The question is which of 15 films that contain phosphorus has an electron affinity of 4.0 eV, within 0.1 eV. I calculated the electron affinity for one candidate at a time, with HSE06@PBE in GPAW. The crystal structures had been relaxed beforehand with PBEsol, a different method from the one used here. From earlier calculations we have the band gap for each candidate:

| candidate | crystal structure | film | band gap (eV) |
|---|---|---|---|
| AlIn2P3(11-20) | P3m1 | 4.1 Å | 2.64 |
| GaAlP2(110) | I-42d | 9.6 Å | 1.66 |
| AlBPN(11-20) | R3m | 4.7 Å | 1.39 |
| Al5As3P2(100) | Imm2 | 5.9 Å | 0.90 |
| BeSnP2(110) | I-42d | 9.5 Å | 1.05 |
| AlIn3P4(11-20) | P3m1 | 10.2 Å | 2.17 |
| Al2SbP(11-20) | P3m1 | 12.3 Å | 1.40 |
| AlGa2As2P(11-20) | P3m1 | 4.0 Å | 2.47 |
| Ga3Sb2P(10-10) | – | 11 Å, P at the surface | 0.92 |
| Cd2PI(11-20) | P3m1 | 4.3 Å | 3.04 |
| AlGaInP3(110) | C222_1 | 5.3 Å | 1.68 |
| Ge2PNO(010) | Cc | 6.2 Å | 2.24 |
| AlGa4As4P(010) | Cm | 4.0 Å | 2.38 |
| GaBP2(11-20) | P3m1 | 3.5 Å | 1.98 |
| Al2GaInP4(11-20) | P3m1 | 3.9 Å | 2.81 |

Earlier results for films that contain phosphorus show that those with a larger band gap mostly have a smaller electron affinity. I used that to choose among the candidates. The search began with AlGa4As4P(010). That gives 3.4 eV. The result is below the target. I moved to a crystal with a smaller band gap, GaAlP2(110) with 1.66 eV. It comes out at 4.3 eV. The linear estimate from the last two results points to a band gap near 1.90 eV. The closest remaining candidate is GaBP2(11-20), with 1.98 eV. Its result is 4.1 eV. This is the one. The search among the crystals stops here.